For Ti3Al2W3C4 (P-3m1), we look for the biaxial strain in the (10-10) plane that brings the mean nearest-neighbour distance to 2.211 Å, allowing a deviation of 0.001 Å, and we do so by running PET-MAD-S 1.6 calculations in UPET 0.3.1. The only settings at which we can run the calculation are -2.25, -1.5, -0.75 and 0 %.

Starting at 0 %, we obtain 2.220 Å. So far the result is too high. Physics tells us that stretching a crystal usually moves its atoms apart, and following that hint we move to -0.75 %, where the value comes out at 2.211 Å. This meets the target of 2.211 Å within the tolerance, which brings the search to an end.